The search looked for a density of 11.985 g/cm³, within 0.200 g/cm³, among 12 crystals that contain chromium. Each candidate was calculated in turn in Quantum ESPRESSO at the PBEsol level. For all candidates, the mean atomic mass was known beforehand:

```
candidate         structure  mean atomic mass (u)
BaCrO3     cubic perovskite                    47
TiCrAlC               P-6m2                    35
Cr3GaO                Pm-3m                    48
Cr2B                 I4/mcm                    38
MgCrPCl                Pmm2                    36
NbCrN2                P-6m2                    43
CrPb2O5                C2/m                    68
Cr3Pt                 Pm-3n                    88
MgCr4NiO8             F-43m                    30
CrAlB3                   Cm                    22
CrFe4                  C2/m                    55
CrP               NiAs type                    41
```

For crystals that contain chromium, earlier results indicated that the density was mostly higher where the mean atomic mass was higher. This rule guided the search.

The first candidate was NbCrN2, whose density came out as 7.660 g/cm³. Since the value fell short of the target, the next candidate was CrPb2O5, with a higher mean atomic mass of 68 u. Its result was 7.101 g/cm³. CrPb2O5 went against the expected trend, moving away from the target, which showed that more than the mean atomic mass mattered. Since the value fell short of the target, the next candidate was Cr3Pt, with a higher mean atomic mass of 88 u. Its result was 11.870 g/cm³. This crystal matched the target of 11.985 g/cm³, and the search was ended after three runs.